Among 13 crystals of space group Pnma, we look for one with a formation energy of −0.58 eV/atom, within 0.05 eV/atom. Each candidate is calculated in turn, using PET-OMat-S in UPET 0.3.1.

From earlier calculations, the candidates have these values of mean nearest-neighbour distance:

| candidate | mean nearest-neighbour distance (Å) |
|---|---|
| MnCoB | 2.1175 |
| ZrPbS3 | 2.5929 |
| Ca2Ge | 3.0503 |
| CsSnBr3 | 3.0925 |
| TlAgSe | 2.8883 |
| CsPbBr3 | 3.1754 |
| CoP | 2.2051 |
| MnP | 2.2702 |
| TiPtSi | 2.4824 |
| CsGeBr3 | 2.9415 |
| TiNiSi | 2.3977 |
| NiAgP | 2.4297 |
| BaBr2 | 3.3127 |

The choice is guided by what earlier results show for crystals of space group Pnma, namely that a larger mean nearest-neighbour distance mostly comes with a lower formation energy.

We calculate CsSnBr3 first and obtain −1.37 eV/atom. Too low. The next candidate, TiPtSi, has a smaller mean nearest-neighbour distance (2.4824 Å) and gives −1.00 eV/atom. The value is below the target, so we turn to a crystal with a smaller mean nearest-neighbour distance. For CoP, at 2.2051 Å, the result is −0.60 eV/atom. That matches −0.58 eV/atom within the tolerance, so this crystal is the one sought, found after three runs.